# Crystals of four elements with a target net spin moment per atom: a computational search

We search 11 crystals of four elements for a net spin moment per atom of 2.074 μB, allowing a tolerance of 0.070 μB. Each candidate is treated individually with VASP at the r2SCAN+rVV10 level. All calculations were performed on structures previously relaxed at the PBEsol level.

The density of states near the Fermi level of each candidate, known from earlier calculations, is listed below.

```
candidate   structure  DOS within 0.2 eV of the Fermi level (states/eV per atom)
HfTi2PbO6      P4/mmm                                                        0.4
HfCoWSi2        I-4m2                                                        0.6
SrCaCr2O5        Pmmm                                                        0.5
Al4CoNiPt2       I4mm                                                        0.3
MnCdCoSi         P4mm                                                        0.4
MnFeNiPt         P4mm                                                        0.6
Ti2CrCN2        P-3m1                                                        0.3
Sr2NbRuO6        C2/m                                                        0.3
LuTiAl2O6      P4/mmm                                                        0.1
Ba2NbFeO6      P4/mmm                                                        0.1
MnFeCoNi         Pmm2                                                        0.7
```

The choice of the next candidate is informed by earlier results for crystals of four elements, in which the net spin moment per atom tends to be larger where the density of states near the Fermi level is higher. For the first candidate, MnFeNiPt, the calculation yields 1.960 μB. This result is too low, so a crystal with a higher density of states near the Fermi level is chosen next: MnFeCoNi, with a density of states near the Fermi level of 0.7 states/eV per atom. It gives 2.079 μB. Accordingly, this is the crystal in question, and the search ends here.